Task: among 10 crystals that contain nitrogen, find one whose Debye temperature is 591 K, within 10 K. Candidates are computed one after another. We use PET-OMat-S in UPET. The table gives the volume per atom for each candidate. These values come from earlier calculations.

| candidate | volume per atom (Å³) |
|---|---|
| ZrCrCN (P4/mmm) | 11.19 |
| InBSbN (P3m1) | 17.81 |
| Ti4AlCoN2 (P-6m2) | 12.48 |
| Zr6HfVN8 (P2/m) | 11.73 |
| HfTi4N5 (I4/m) | 10.10 |
| Ti3N (P6_322) | 13.83 |
| LiMg4B3N6 (Im-3m) | 10.60 |
| V3Al3N8 (P-6) | 12.61 |
| VW3N4 (P3m1) | 11.64 |
| Sc5VN6 (P-3m1) | 11.00 |

For crystals that contain nitrogen, volumes per atom and Debye temperatures mostly move in opposite directions in earlier results. So a larger volume per atom points to a lower Debye temperature. The choice follows this rule. The search begins with HfTi4N5. It gives 688 K. This is too high. So a crystal with a larger volume per atom comes next. That is ZrCrCN, with a volume per atom of 11.19 Å³. It gives 678 K. Too high. The next candidate needs a larger volume per atom. We take Ti4AlCoN2, at 12.48 Å³. The result is 590 K. This crystal fits. The search is complete after three runs.